Which of 16 single layers has an ionisation energy of 8.31 eV, within 0.10 eV? We calculate the ionisation energy with r2SCAN in GPAW, one candidate at a time. Geometry: relaxed with PBE+D3(BJ) before the calculations shown here. From earlier calculations, the band gap of each candidate is known:

```
candidate,band gap (eV)
HfSe2,0.859
PtS2,2.030
PtSe2,1.548
NbS2Cl2,1.888
CdCl2,4.596
MoSe2,1.641
GaTe,1.851
LiBiBr4,2.899
AlGaCl6,4.453
Hf2TiSe6,0.319
HfSn3Se8,0.327
ZrHfS4,1.434
HfTeS,0.282
Al2SeS,2.400
GaSe,2.565
Hf3Te2SeS3,0.392
```

In single layers, band gap and ionisation energy mostly rise together: a larger band gap goes with a higher ionisation energy. Earlier results show this, and we use it here.

We start with MoSe2. The result is 5.50 eV. Too low. We move to a larger band gap and pick CdCl2, whose band gap is 4.596 eV. This gives 8.38 eV. That matches the target. The search stops here.